Target: a linear thermal expansion coefficient at 300 K of 28 ×10⁻⁶/K, with a tolerance of 1 ×10⁻⁶/K. Candidates: 10 crystals of space group I4/mmm. Each is calculated in turn with PET-OMAD-S in UPET.

Earlier calculations give the following values of shear modulus for the candidates:

| candidate | shear modulus (GPa) |
|---|---|
| Zr2TaC3 | 159.3 |
| YAu2 | 43.9 |
| CaPd2Ge2 | 29.1 |
| CaNi2As2 | 36.0 |
| V2Sn | 68.2 |
| V2Al | 61.0 |
| KRh2P2 | 36.9 |
| SrCu2Se2 | 24.2 |
| Al3W2 | 40.1 |
| ScCu2Si2 | 60.6 |

Earlier results for crystals of space group I4/mmm point to a trend. A higher shear modulus mostly comes with a smaller linear thermal expansion coefficient at 300 K, so we pick candidates accordingly.

The calculation for ScCu2Si2, our first candidate, gives a linear thermal expansion coefficient at 300 K of 12 ×10⁻⁶/K. Because the result is too low, SrCu2Se2 is calculated next. Its shear modulus of 24.2 GPa is lower, and it yields 28 ×10⁻⁶/K. The result is close enough to 28 ×10⁻⁶/K, so we have found the crystal we were after.